## Search over pressure for the volume per atom of TiWO5 (I4mm)

Calculations with PET-OMat-S in UPET determine the pressure at which the volume per atom of TiWO5 (I4mm) comes to 16.6 Å³, within 0.2 Å³. Runs are available only at 0, 5, 10 and 20 GPa.

The run at 0 GPa comes first and gives 18.0 Å³. It is known that pressure lowers the volume per atom. The value so far being too high, 5 GPa was chosen next and gave 17.3 Å³. By a straight line through the two latest values, the target lies at about 10.0 GPa. At 10 GPa, the nearest setting, the result is 16.5 Å³. This lies within the tolerance of the target, so the search ends.